The target is a volume per atom of 10.77 Å³ for NbC (rock salt), with a tolerance of 0.10 Å³, and the setting to be varied is the share of Nb replaced by V. The calculations are done with PBE in VASP. It should be kept in mind that the runs are restricted to the settings 0, 33.3, 66.7 and 100 %.

The first calculation, at 100 %, gives 9.01 Å³.

With the first run at an extreme setting and its value too low, all remaining choices lay on one side. Of these, 33.3 % was taken next. Its result was 10.72 Å³. This is within the tolerance, and the search ends here after two runs.